The change in volume per atom of point defects in crystals that contain selenium and the search for a target value

We look among 12 point defects in crystals that contain selenium for one with a change in volume per atom of −2.2 %, within 0.1 %. The change in volume per atom is calculated with r2SCAN+D3(BJ) in VASP, one candidate after another.

As a starting point, earlier calculations supply the distance to the site's neighbours of each candidate, summarised below.

| candidate | crystal structure | defect | mean distance to neighbours (Å) |
|---|---|---|---|
| WMo3Se2S6 | Pmm2 | Br-doped, cell of 24 atoms | 2.624 |
| Hf2TeSeS2 | P3m1 | 25% Sc | 2.465 |
| Ga4Se3S | P3m1 | 4.17% Hg | 2.613 |
| Pt3Te2Se2S2 | P3m1 | N-doped, cell of 36 atoms | 2.218 |
| NbW3Se6S2 | P3m1 | P-doped, cell of 36 atoms | 2.402 |
| Hf3SeS5 | P3m1 | Cl-doped, cell of 36 atoms | 2.646 |
| W4Te3Se5 | P3m1 | 20% P | 2.393 |
| Zn5SeS4 | R3m | 25% P | 2.358 |
| GaIn3TeSe3 | P3m1 | 16.7% Si | 2.493 |
| ZrHf2Te2Se4 | P3m1 | I-doped, cell of 36 atoms | 2.970 |
| Sn2SeS3 | P3m1 | Cl-doped, cell of 36 atoms | 2.766 |
| WMo3Se8 | P-6m2 | Nb-doped, cell of 36 atoms | 2.564 |

For point defects in crystals that contain selenium, earlier results indicate that the change in volume per atom is mostly larger where the distance to the site's neighbours is larger. The choice of candidates follows this trend.

The search opens with Br-doped WMo3Se2S6, which gives 0.1 %. To bring the value down, the next candidate is Zn5SeS4 with 25% P, with a smaller distance to the site's neighbours, namely 2.358 Å. Its result is 0.0 %. This is too high, so the next candidate should have a smaller distance to the site's neighbours. We take N-doped Pt3Te2Se2S2, with a distance to the site's neighbours of 2.218 Å, and obtain −2.2 %. Since the result falls within the tolerance, the search ends with this crystal.